The question is which strain along [11-20] under uniaxial stress brings the mean nearest-neighbour distance of BN (P6_3/mmc) to 1.4367 Å within 0.0001 Å. I calculate this with LDA in GPAW 26.7.0. I could only run the calculations at -2.4, -1.2, 0, +1.2 and +2.4 %.

My first run is at +2.4 % and yields 1.4370 Å.
The last result was too high. Since stretching a crystal usually moves its atoms apart, the target lies toward 0 %, and that run gave 1.4362 Å.
A linear estimate gives about +1.5 %. The nearest setting to that is +1.2 %, where the result is 1.4367 Å.
It meets the target of 1.4367 Å within the tolerance, so I made no further runs.